CsSnI3 (cubic perovskite), energy above the undeformed crystal. Want 5.9 meV/atom, within 0.3 meV/atom. Will scan uniaxial strain along z. LDA calculations in the unnamed plane-wave code. We can compute at +0.6, +1.2, +1.8, +2.4 and +3 % and at no other settings.

Run 1, at +2.4 %, gives 3.7 meV/atom. So far the value is too low. We know that the energy rises as the crystal is deformed further. That points to +3 %, which gives 5.7 meV/atom. That is within the tolerance. We stop here.